## Uniaxial stress of ScNiSb (half-Heusler) as a function of strain along [001] under uniaxial stress

The task is to find the strain along [001] under uniaxial stress at which the uniaxial stress of ScNiSb (half-Heusler) reaches -5.1 GPa, within 0.5 GPa. WC calculations in Quantum ESPRESSO provide the answer. The setup permits calculations at -2.4, -1.2, +1.2 and +2.4 % and at no other settings.

A first calculation at +2.4 % returns 4.2 GPa.

The current result is too high, and more stretching needs more tensile stress. The search therefore tries -1.2 % next and obtains -2.5 GPa.

A straight line through the last two runs reaches the target at about -2.6 %. The nearest available setting is -2.4 %, which gives -4.8 GPa.

This is close enough to -5.1 GPa to meet the tolerance, so no further runs follow.